Which thickness of a film with (010) faces yields the wanted ionisation energy for GaInAs2 (Cm)

At what thickness of a film with (010) faces does GaInAs2 (Cm) have an ionisation energy of 4.93 eV, within 0.01 eV? PBE runs in VASP are used to find out. At 4.2, 6.3, 8.4 and 10.5 Å a run is possible, and at no other setting.

The first run, at 4.2 Å, gives 5.15 eV.

Already at an end of the range, the first run gave a value that is too high. That leaves settings on one side only. Next is 6.3 Å, which gives 4.95 eV.

The last step went the right way but not far enough. Next comes 8.4 Å, further on. It gives 4.93 eV.

Close enough to 4.93 eV. The search stops after three runs.